The question here is which of 10 crystals that contain sulfur reaches a band gap of 2.79 eV, give or take 0.09 eV. We calculated the band gap one candidate at a time, using PBE0 in VASP. Before these calculations, the crystal structures had been relaxed with r2SCAN.

We already have the mean atomic mass for all candidates. It is given in the following table.

```
candidate   structure  mean atomic mass (u)
Hf2Ti2SeS7         Cm                  63.0
CdHg2Se2S        Imm2                 117.3
Y2CdS4         spinel                  59.8
Cs2CdSeSO6        R3m                  53.2
GaInTeS2         Imm2                  75.3
GaInAu2S4       I-42m                  88.3
MgSc2S4        spinel                  34.6
Cu2PbS2        I4/mmm                  79.7
ZnCd3Se2S2       Pmm2                  78.1
Pb4Te2SeS        P3m1                 149.4
```

Earlier results for crystals that contain sulfur show that those with a higher mean atomic mass mostly have a smaller band gap. We used this to guide which candidate to try.

First we calculated Cs2CdSeSO6: 5.59 eV. The result is too high. CdHg2Se2S, with a mean atomic mass of 117.3 u, is a candidate with a higher mean atomic mass, and it gives 1.01 eV. Drawing a straight line through the two latest results, we expect the target near a mean atomic mass of 92.4 u. The closest remaining candidate is GaInAu2S4 at 88.3 u, which gives 1.11 eV. Since this is too low, the next candidate should have a lower mean atomic mass. We chose Y2CdS4 (59.8 u) and got 2.84 eV. That is close enough, so this is the one.